We now ask which of 15 indium-doped crystals has a substitution energy of -0.44 eV, within 0.10 eV, calculating the substitution energy for one candidate at a time with PET-OMat-S in UPET.

Each candidate's change in volume per atom is already available from earlier calculations, and the table below sets these values out.

```
candidate,crystal structure,defect,change in volume (%)
HgS,wurtzite,"In-doped, cell of 36 atoms",0.11
CaPtB2O6,R-3,"In-doped, cell of 40 atoms",1.88
CaMg2Bi2,P-3m1,"In-doped, cell of 30 atoms",0.75
MgHg4S5,R3m,"In-doped, cell of 30 atoms",0.11
PtS,P4_2/mmc,"In-doped, cell of 32 atoms",1.74
Co,fcc,"In-doped, cell of 27 atoms",3.18
CdSnPb4Te6,P-3m1,"In-doped, cell of 36 atoms",-0.67
GeSnO4,Cmmm,"In-doped, cell of 24 atoms",4.77
Si2Ge13Sn,P3m1,"In-doped, cell of 48 atoms",0.77
MgCdSn2O6,R3,"In-doped, cell of 40 atoms",-0.32
TiNb2MoSi8,C222,"In-doped, cell of 24 atoms",2.87
NaSn2BiO6,R3,"In-doped, cell of 30 atoms",0.95
MgZnO2,P3m1,"In-doped, cell of 36 atoms",2.47
ZnS,P6_3mc,"In-doped, cell of 32 atoms",1.66
CdS,wurtzite,"In-doped, cell of 36 atoms",0.31
```

Among indium-doped crystals, a larger change in volume per atom has mostly gone together with a higher substitution energy in earlier results. We use this trend to decide which candidate to try next.

The first candidate is In-doped ZnS, and the calculation gives a substitution energy of 1.34 eV. This is too high, so a crystal with a smaller change in volume per atom is chosen next: In-doped MgCdSn2O6, with a change in volume per atom of -0.32 %. It gives -0.40 eV. With this result inside the tolerance, we have found the crystal we were looking for.